We search 11 films that contain gallium for one whose ionisation energy equals 6.747 eV within 0.080 eV. Each candidate in turn gets a calculation with r2SCAN in the unnamed code.

The following table collects the mean nearest-neighbour distance of the candidates, as earlier calculations give it.

| candidate | crystal structure | film | mean nearest-neighbour distance (Å) |
|---|---|---|---|
| Al2GaIn2P5(11-20) | R3m | 4.0 Å | 2.331 |
| Ga2InAsP2(010) | Imm2 | 6.0 Å | 2.404 |
| GaInP2(11-20) | P3m1 | 6.0 Å | 2.382 |
| NbGaO4(100) | I-4m2 | 5.7 Å | 1.883 |
| AlGa4P5(100) | Imm2 | 7.8 Å | 2.331 |
| Ga2InB2Sb5(11-20) | R3m | 8.2 Å | 2.431 |
| GaIn4P5(11-20) | R3m | 6.1 Å | 2.474 |
| ScAlGaN3(11-20) | P3m1 | 9.7 Å | 1.905 |
| Ga3InSb2As2(11-20) | P3m1 | 6.4 Å | 2.524 |
| InGaZnO4(11-20) | R3m | 8.2 Å | 1.940 |
| Ga2O3(010) | Pbcn | 10.0 Å | 1.907 |

Earlier results for films that contain gallium show that those with a larger mean nearest-neighbour distance mostly have a lower ionisation energy, and this guides the choice of the next candidate.

A first calculation for AlGa4P5(100) yields 5.696 eV. The result lies below the target. We therefore turn to InGaZnO4(11-20), whose mean nearest-neighbour distance of 1.940 Å is smaller, and obtain 6.224 eV. Too low, so we pick a crystal with a smaller mean nearest-neighbour distance, namely NbGaO4(100) at 1.883 Å. It yields 6.744 eV. So the search ends here, with the crystal it looks for.